The target is a change in volume per atom of −2.6 %, within 0.1 %. The candidates are 11 silver-doped crystals that contain selenium. They are calculated one after the other with PET-OMat-S in UPET.

We start from earlier calculations of the distance to the site's neighbours. The table gives it for every candidate.

| candidate | crystal structure | defect | mean distance to neighbours (Å) |
|---|---|---|---|
| Zn2HgTe2Se | Cm | Ag-doped, +4.5% biaxial strain in the (10-10) plane, cell of 24 atoms | 2.7115 |
| ZnCd3Se2S2 | P3m1 | Ag-doped, cell of 32 atoms | 2.6345 |
| SnPb5Se6 | P2/m | Ag-doped, cell of 24 atoms | 2.9733 |
| ZnCd2HgSe4 | Cm | Ag-doped, cell of 32 atoms | 2.6668 |
| SnSe | rock salt | Ag-doped, cell of 32 atoms | 2.9711 |
| CdSe | rock salt | Ag-doped, cell of 32 atoms | 2.8801 |
| MgCu3Se2S2 | P3m1 | Ag-doped, cell of 32 atoms | 2.4841 |
| Al2CdSe4 | I-4 | Ag-doped, cell of 35 atoms | 2.6838 |
| Ge2Sn4Te5Se | P3m1 | Ag-doped, cell of 36 atoms | 3.1300 |
| MnGa2Se4 | I-4 | Ag-doped, cell of 35 atoms | 2.6612 |
| KLiSe | P4/nmm | Ag-doped, cell of 48 atoms | 2.7602 |

The choice is guided by earlier results. For silver-doped crystals that contain selenium, a larger distance to the site's neighbours mostly means a smaller change in volume per atom. The search begins with Ag-doped ZnCd2HgSe4. The result is −0.7 %. This is too high. The next candidate should have a larger distance to the site's neighbours. Ag-doped SnPb5Se6, at 2.9733 Å, gives −2.6 %. This is within the tolerance. The search is complete.